**Setting the uniaxial stress of Hf2TiSiO8 (I-4m2) through the strain along [110] under uniaxial stress**

The strain along [110] under uniaxial stress is sought at which the uniaxial stress of Hf2TiSiO8 (I-4m2) reaches 1.84 GPa, within 0.40 GPa. This is answered by calculations with AM05 in VASP 6.6.1. Calculations can be carried out at -2.4, -1.2, +1.2 and +2.4 %, and at no other settings.

The search is started at +2.4 %. The result is 3.67 GPa.

The present value is too high. The side to search is set by a known relation: more stretching needs more tensile stress. Accordingly +1.2 % is used. It yields 1.83 GPa.

This is within the tolerance, and the search ends.